The task is to find out at which pressure the band gap of K2NaBiF6 (P4/mmm) equals 3.27 eV, within 0.01 eV, using calculations with AM05 in VASP 6.6.1. Before these calculations, the crystal structures had been relaxed with a different method, PBEsol. We can only run the calculations at the following settings: 0, 1.5, 3 and 6 GPa. Values in between are not available.

At 0 GPa, the first calculation gives 3.35 eV.

Here is what we know so far: the first run used the end of the range, and its value is too high. The remaining settings all lie on one side of it. Trying 3 GPa next, we get 3.27 eV. That is close enough to the target of 3.27 eV, so the search stops here after two runs.